# Adjusting biaxial strain in the (100) plane to set the strain normal to the plane of Sn4SeS7 (Cm)

Calculations with SevenNet-l3i5+D3(BJ) in SevenNet were used to find the biaxial strain in the (100) plane at which the strain normal to the plane of Sn4SeS7 (Cm) came to 1.80 %, to within 0.20 %. Runs were available for -3, -1.5, +1.5 and +3 %, and only for these.

The run at -1.5 % came first and yielded 1.34 %. -3 % was run next and gave 2.44 %. It lay on the side indicated by physics, since a crystal that is stretched in a plane usually gets thinner across it and the value so far had been too low. Neither -3 % nor -1.5 % gave a result within the tolerance, although the target of 1.80 % lay between their results and no available setting lay between them. The closest result was 1.34 %, for -1.5 %. A straight line between the two results reached the target at about -2.1 %.